**The mean nearest-neighbour distance of TiSnS4 (single layer) as a function of strain along a shortest lattice vector under uniaxial stress**

Using PBE in Quantum ESPRESSO, we search for the strain along a shortest lattice vector under uniaxial stress at which TiSnS4 (single layer) has a mean nearest-neighbour distance of 2.4951 Å, to within 0.0007 Å. Calculations are available only at -1.5, 0, +1.5 and +3 %.

A first run at 0 % returns 2.4854 Å. The value so far is too low. Since stretching a crystal usually moves its atoms apart, the next run used +3 %, which gave 2.4953 Å.

This value falls within the tolerance, and no further runs are needed. Exactly 2.4951 Å would follow at about +2.94 %, by interpolation between the runs.